At which biaxial strain in the (111) plane does the strain normal to the plane of SnO2 (Pa-3) reach 0.9 %, within 0.2 %? Calculations with rigid-ion Morse in LAMMPS are used to find it. No settings other than -2, -1, +1 and +2 % can be run.

The first run, at +1 %, gives -0.8 %. The search moves to -1 %, because the value is too low and a crystal that is stretched in a plane usually gets thinner across it. At -1 % the result is 0.8 %. That meets the target of 0.9 %. Search complete.